Which of 11 crystals that contain silicon has a band gap of 4.851 eV, within 0.200 eV? The band gap is calculated for one candidate at a time. The calculations use SCAN in GPAW. Before these calculations, the structures were relaxed. The method for that step was r2SCAN.

The table below shows the known mean atomic mass of each candidate.

```
candidate           mean atomic mass (u)
SiGeO4 (P1)                           27
InSiCN (P3m1)                         42
Hf2Si2SO7 (Cm)                        46
Si3SnO8 (P3m1)                        28
Ti2WSiO8 (Pm)                         36
Cu2HgSiSe4 (I-42m)                    84
SiSn (P-6m2)                          73
ZrW3Si4Ge (Cm)                        92
Ni3PtSi3Ge (Pm)                       66
ZrSi3O8 (Fmm2)                        25
Si7Sn (I-42m)                         39
```

Earlier results for crystals that contain silicon show a trend. Those with a higher mean atomic mass mostly have a smaller band gap. This guides the choice.

Ti2WSiO8 is calculated first. The result is 0.000 eV.

That is too low. So the next crystal should have a lower mean atomic mass. The choice is ZrSi3O8, with a mean atomic mass of 25 u. It gives 5.365 eV.

A linear estimate from the last two results gives a mean atomic mass of about 26 u. SiGeO4 is nearest among those left. Its mean atomic mass is 27 u, and it gives 5.066 eV.

That is too high. So the next crystal should have a higher mean atomic mass. The choice is Si3SnO8, with a mean atomic mass of 28 u. It gives 3.883 eV.

In all, four runs were made. None of them gave the wanted crystal. By the rule that guided the search, its mean atomic mass should be between 27 u and 28 u. No untried candidate has a mean atomic mass in that range. The closest value, 5.066 eV, was found for SiGeO4.